# Searching crystals of four elements for a crystal of given effective hole mass

Goal: find, among 9 crystals of four elements, one with an effective hole mass of 0.26 mₑ (±0.06 mₑ). Each candidate is calculated in turn with TPSS in VASP 6.6.1. Relaxation was done separately, with PBEsol. Here are the candidates with their minimum direct gap, taken from earlier calculations:

```
candidate,structure,minimum direct gap (eV)
AlGa2In2P5,Imm2,1.4
Lu2TaNbO8,P2,3.7
BePbSeS,P3m1,0.7
AlGaSbP,Pmm2,0.5
Y2ScGaN4,R-3m,1.4
K4Ag2BiAs,Amm2,1.3
Al7SbAs5P,R3m,1.0
Li2NbBiO6,R-3,1.9
Zr2GeSnO8,Cmm2,2.7
```

Among crystals of four elements, those with a larger minimum direct gap have mostly had a larger effective hole mass in earlier results. That guides which candidate to try.

1. Y2ScGaN4 goes first and gives an effective hole mass of 0.55 mₑ.
2. Since the value is too high, the next candidate is Al7SbAs5P, whose minimum direct gap is smaller (1.0 eV). Result: 0.30 mₑ.

This crystal fits, so the search stops.